**Search among films that contain germanium for a target ionisation energy**

Among 10 films that contain germanium, one with an ionisation energy of 7.70 eV, within 0.10 eV, was sought. Candidates were calculated one after another with revPBE in GPAW. The geometries came from an earlier relaxation with PBE.

The table below records the band gap of each candidate, taken from earlier calculations.

```
candidate	crystal structure	film	band gap (eV)
SiGeSn2(110)	C2/m	6.1 Å, H-capped	1.7
Si3GeSn2C4(11-20)	P3m1	3.4 Å	0.9
Si2GeSn3(010)	Imm2	4.3 Å, H-capped	0.7
Ge2TeS(010)	Cm	10.1 Å	0.9
ZnGeN2(100)	Pna2_1	8.3 Å	1.1
GeSnO4(001)	P2_1/c	5.1 Å	1.1
GeO2(001)	P4_12_12	9.1 Å	2.2
Si4GeSn(100)	Imm2	8.1 Å, H-capped	1.0
SiGeO4(100)	P-42_1m	8.7 Å	2.8
TiGeO4(010)	Cmmm	16.3 Å	1.1
```

Earlier data on films that contain germanium linked a larger band gap with a higher ionisation energy in most cases. This relation, limited to films that contain germanium, directed the search.

Candidate 1, Si2GeSn3(010), gave an ionisation energy of 4.34 eV. Since the value fell short of the target, GeO2(001) was chosen for its larger band gap of 2.2 eV. Its result was 7.71 eV. This crystal met the target, so the search stopped here.